# Crystals of space group I-4m2 with a prescribed elastic constant C12

Which of the 14 crystals of space group I-4m2 has an elastic constant C12 of 38.2 GPa, within 1.0 GPa, is found by calculating candidates in turn with PBEsol in Quantum ESPRESSO. From earlier calculations, the formation energy of every candidate is known. The values are:

| candidate | formation energy (eV/atom) |
|---|---|
| ZrSi2SnO8 | -2.697 |
| CdHg4Te5 | -0.167 |
| AlIn4Sb5 | -0.073 |
| Ga3SbP2 | -0.250 |
| AlIn4As5 | -0.234 |
| Al2InAsP2 | -0.399 |
| AlIn4P5 | -0.273 |
| Ga2InSbAs2 | -0.188 |
| In2BP3 | 0.052 |
| Zn3SeS2 | -0.763 |
| Ga2BSbAs2 | 0.085 |
| ZrHfSiGeO8 | -2.943 |
| LaNbSiGeO8 | -2.580 |
| Al2InSb2As | -0.162 |

In earlier results for crystals of space group I-4m2, the formation energy and the elastic constant C12 mostly move in opposite directions: a higher formation energy, a lower elastic constant C12. This trend guides the search among the candidates.

We start with ZrSi2SnO8. The result is 58.3 GPa. Since the value exceeds the target, we move to a higher formation energy and take Zn3SeS2, whose formation energy is -0.763 eV/atom. The result is 37.7 GPa. This is the crystal that was looked for. The search took two runs.